Finding the share of Ge replaced by As at which NiPd2PtGe4 (Pm) reaches a set distance to the site's neighbours

I want the share of Ge replaced by As that brings the distance to the site's neighbours of NiPd2PtGe4 (Pm) to 2.5336 Å, within 0.0010 Å, and I find it through r2SCAN calculations in the unnamed code. The workflow only runs at a fixed set of settings, so I can choose among 0, 6.25, 12.5 and 25 % and no other values.

The run at 25 % comes first and gives 2.5553 Å. Because the first run, at the end of the range, gave a value that was too high, I could only move in one direction. I chose 12.5 % and obtained 2.5435 Å. A linear estimate from the last two runs puts the target near 2.0 %, so I run at 0 %, the closest setting available. It gives 2.5336 Å. This result is close enough to the target of 2.5336 Å, and I end the search after three runs.